Which pressure yields a density of 3.617 g/cm³ (within 0.010 g/cm³) for Si3N4 (I-43d)? We answer with PBEsol calculations in VASP 6.6.1. Runs are possible at 0, 4, 8, 12 and 16 GPa, and at no other setting.

The search begins at 4 GPa, which gives 3.514 g/cm³.

The current result is too low. We use the fact that pressure raises the density and choose 12 GPa as the next setting. This run gives 3.613 g/cm³.

We accept this result, since it falls within the tolerance around the target 3.617 g/cm³. The search ends after two runs.